Here I try to find, out of 14 crystals of space group Cm, one whose formation energy is -1.854 eV/atom within 0.070 eV/atom. Each candidate is calculated separately with PBEsol in VASP 6.6.1. The mean nearest-neighbour distance of each candidate is known from earlier calculations and is listed below.

```json
[
  {"candidate": "Ga3InSb3P", "mean nearest-neighbour distance (Å)": 2.5340},
  {"candidate": "PtWTe2S2", "mean nearest-neighbour distance (Å)": 2.4554},
  {"candidate": "Mg2Zn5CdO8", "mean nearest-neighbour distance (Å)": 1.9820},
  {"candidate": "Al2GaInSb4", "mean nearest-neighbour distance (Å)": 2.6724},
  {"candidate": "Ga4In2AsP5", "mean nearest-neighbour distance (Å)": 2.3974},
  {"candidate": "Ta2Nb2SbAs4P3", "mean nearest-neighbour distance (Å)": 2.5694},
  {"candidate": "Bi2Sb2P3I3", "mean nearest-neighbour distance (Å)": 2.7060},
  {"candidate": "BaSrBi2O6", "mean nearest-neighbour distance (Å)": 2.2361},
  {"candidate": "MnCdSeS", "mean nearest-neighbour distance (Å)": 2.4223},
  {"candidate": "Zr3Hf5S4", "mean nearest-neighbour distance (Å)": 2.5973},
  {"candidate": "ZrHf5CN5", "mean nearest-neighbour distance (Å)": 2.2419},
  {"candidate": "In8CdHgSb8Se2", "mean nearest-neighbour distance (Å)": 2.7561},
  {"candidate": "Al2GaSb3", "mean nearest-neighbour distance (Å)": 2.6573},
  {"candidate": "MgCd2CoO4", "mean nearest-neighbour distance (Å)": 2.0206}
]
```

Earlier results for crystals of space group Cm show that those with a larger mean nearest-neighbour distance mostly have a higher formation energy. I used this to choose among the candidates. BaSrBi2O6 comes first, and its formation energy is -1.926 eV/atom. The last result falls short, so I turn to ZrHf5CN5, whose mean nearest-neighbour distance of 2.2419 Å is larger. This gives -1.851 eV/atom. It matches the target of -1.854 eV/atom, so the search ends with this crystal.